### Finding a crystal with a wanted elastic constant C12 among crystals with the Heusler structure that contain ruthenium

This search covers 16 crystals with the Heusler structure that contain ruthenium. The aim is an elastic constant C12 of 160.8 GPa, with a tolerance of 4.0 GPa, and the elastic constant C12 is computed with PBEsol in the unnamed code for one candidate at a time. The table below lists the formation energy of each candidate, taken from earlier calculations.

```json
[
  {"candidate": "VFeRu2", "formation energy (eV/atom)": -0.06},
  {"candidate": "PaInRu2", "formation energy (eV/atom)": -0.33},
  {"candidate": "FeRu2Pb", "formation energy (eV/atom)": 0.41},
  {"candidate": "CoRu2Sn", "formation energy (eV/atom)": 0.16},
  {"candidate": "FeRu2Sn", "formation energy (eV/atom)": 0.02},
  {"candidate": "VRuGe2", "formation energy (eV/atom)": -0.18},
  {"candidate": "AlGaRu2", "formation energy (eV/atom)": -0.47},
  {"candidate": "TiTaRu2", "formation energy (eV/atom)": -0.53},
  {"candidate": "ScTaRu2", "formation energy (eV/atom)": -0.60},
  {"candidate": "Ti2RuMo", "formation energy (eV/atom)": -0.39},
  {"candidate": "RuWMo2", "formation energy (eV/atom)": 0.20},
  {"candidate": "TaRuGe2", "formation energy (eV/atom)": 0.00},
  {"candidate": "Ru2SiGe", "formation energy (eV/atom)": -0.49},
  {"candidate": "TaAlRu2", "formation energy (eV/atom)": -0.72},
  {"candidate": "TaCuRu2", "formation energy (eV/atom)": -0.08},
  {"candidate": "TaFeRu2", "formation energy (eV/atom)": -0.14}
]
```

We let earlier results guide the search. For crystals with the Heusler structure that contain ruthenium, those with a higher formation energy have mostly shown a higher elastic constant C12.

We started with AlGaRu2, which gives 169.8 GPa.

Too high. We therefore moved to a lower formation energy and took TiTaRu2, with -0.53 eV/atom. It yields 211.8 GPa.

The result for TiTaRu2 moved away from the target, against the rule of thumb, so the formation energy is not all that counts. Since the value is too high, we picked TaAlRu2, which has a lower formation energy of -0.72 eV/atom. The result is 161.5 GPa.

This is within the tolerance, so this crystal is the one sought.